Calculations with PET-OMAD-S in UPET, done one candidate at a time, were used to find which of 13 crystals with the Heusler structure has a lattice parameter a of 6.451 Å, within 0.020 Å. Known beforehand for each candidate is its mean atomic mass:

```
candidate  mean atomic mass (u)
TiInCu2                      72
LiGa2Ir                      85
Sc2NiPd                      64
InNi2Sn                      88
LiAg2Si                      63
LiIn2Rh                      85
ScInCu2                      72
LiHfPd2                     100
YInAu2                      149
LiMg2Pd                      40
VGaNi2                       60
LuInCu2                     104
LiCd2Pt                     107
```

Previous results for crystals with the Heusler structure say that a higher mean atomic mass mostly means a larger lattice parameter a, at least within this group. The search relies on that.

I started with ScInCu2. Result: 6.316 Å. That is below target. Next is LiGa2Ir, with a higher mean atomic mass of 85 u. Result: 6.012 Å. The result for LiGa2Ir moved away from the target, against the rule of thumb, so mean atomic mass is not the only factor. Since the value is too low, a higher mean atomic mass is needed. YInAu2, with 149 u, gives 6.881 Å. A linear estimate through the last two runs gives about 117 u in mean atomic mass. The closest candidate not yet run is LiCd2Pt, at 107 u. It gives 6.444 Å. That is close enough to 6.451 Å to be within the tolerance, so this crystal is the one sought.